The task is to find, among 10 crystals that contain aluminium, a crystal with a shear modulus of 36 GPa, within 2 GPa. Candidates are calculated one at a time with optB88-vdW in CP2K. The table lists the formation energy of the candidates, as obtained in earlier calculations.

<table>
<tr><th>candidate</th><th>structure</th><th>formation energy (eV/atom)</th></tr>
<tr><td>AlGaInSb3</td><td>P3m1</td><td>−0.173</td></tr>
<tr><td>InAlN2</td><td>P3m1</td><td>−0.768</td></tr>
<tr><td>Al2SbAs</td><td>R3m</td><td>−0.422</td></tr>
<tr><td>AlIn2Sb2As</td><td>I-4m2</td><td>−0.195</td></tr>
<tr><td>AlGaBi2</td><td>P3m1</td><td>−0.002</td></tr>
<tr><td>AlRu</td><td>CsCl type</td><td>−0.630</td></tr>
<tr><td>AlGaInAs3</td><td>P3m1</td><td>−0.363</td></tr>
<tr><td>La2AlSi</td><td>Amm2</td><td>−0.594</td></tr>
<tr><td>AlInSbAs</td><td>P3m1</td><td>−0.263</td></tr>
<tr><td>LiAlS2</td><td>R-3m</td><td>−1.491</td></tr>
</table>

As a guide, earlier data on crystals that contain aluminium show that the shear modulus is mostly lower for those whose formation energy is higher.

First, AlRu is calculated. Its shear modulus is 103 GPa.

With the result too high, the search turns to a higher formation energy. AlGaBi2, with −0.002 eV/atom, gives 21 GPa.

Linear estimation from the last two results places the target near a formation energy of −0.117 eV/atom. The closest remaining candidate is AlGaInSb3, at −0.173 eV/atom, which gives 24 GPa.

With the result too low, the search turns to a lower formation energy. AlGaInAs3, with −0.363 eV/atom, gives 33 GPa.

A straight line through the last two results puts the target at a formation energy of about −0.426 eV/atom. Of the remaining candidates, Al2SbAs comes nearest (−0.422 eV/atom) and gives 35 GPa.

This lies inside the tolerance, which identifies this crystal as the one sought.